We want to find the pressure at which NbN (rock salt) has a volume per atom of 10.27 Å³, give or take 0.02 Å³. The runs use PET-OMAD-S in UPET. We can run the calculation at 0, 4, 8 and 12 GPa, and at no other setting.

The first run, at 0 GPa, gives 10.50 Å³.

The result so far is too high, and pressure lowers the volume per atom. On that basis the search continues with 8 GPa, which returns 10.27 Å³.

The result lies within the tolerance, which completes the search after two runs.